Screening crystals that contain copper for a given formation energy

We search 10 crystals that contain copper for a formation energy of -0.1089 eV/atom, within 0.0200 eV/atom, calculating one candidate after another with r2SCAN as implemented in the unnamed code.

We already know the mean atomic mass of each candidate, collected in the table below.

| candidate | structure | mean atomic mass (u) |
|---|---|---|
| In2CuBiSe2 | I-4m2 | 110.02 |
| Cu2AgAu | I4/mmm | 107.98 |
| Cu4AuSn | F-43m | 94.98 |
| Cu2B2SeS3 | C2 | 40.48 |
| Al3Cu | C2/m | 36.12 |
| CoNiCuGe2 | Pm | 65.29 |
| CuBSe2 | I-42d | 58.07 |
| Cs2InCuO2 | C2/m | 79.36 |
| Cu3Au3Bi2 | Amm2 | 149.94 |
| CuW | Pmma | 123.69 |

The choice is guided by earlier results for crystals that contain copper: those whose mean atomic mass is higher mostly have a formation energy that is higher. Starting with CuW, the calculation gives 0.3779 eV/atom. Since the result is above the target, the next candidate should have a lower mean atomic mass. We pick CoNiCuGe2 (65.29 u), which gives -0.1162 eV/atom. This crystal fits the target of -0.1089 eV/atom, which ends the search.